There are 11 crystals that contain sodium to choose from, and the goal is a volume per atom of 25.19 Å³ within 0.50 Å³. Candidates are calculated in turn with PBEsol in VASP 6.6.1.

The following list gives the mean atomic mass of each candidate, known in advance.

| candidate | mean atomic mass (u) |
|---|---|
| Na2HgI4 (P-42m) | 107.7 |
| NaAg4Sn2 (R-3m) | 98.8 |
| NaAuRe2O8 (I-4) | 60.0 |
| NaAuCl4 (P2_1/c) | 60.3 |
| KNa2P (Heusler) | 29.0 |
| CsRb3Na2O6 (Pmm2) | 44.3 |
| Na4Mg2SeS3 (Pmm2) | 31.6 |
| Na3CuO3 (P4_2/mnm) | 25.8 |
| Na2NbVO6 (Fm-3m) | 28.6 |
| Na2InH4ClO4 (P4/nmm) | 22.0 |
| NaPtGe3 (I4mm) | 87.2 |

For crystals that contain sodium, earlier results link a higher mean atomic mass to a larger volume per atom in most cases. This is used to pick the next candidate. The search begins with Na3CuO3, which gives 13.30 Å³. The last result lies below the target. Going to a higher mean atomic mass, the choice is NaAuCl4 with 60.3 u, giving 25.22 Å³. That result is within the tolerance of the target, so this is the crystal the search was after.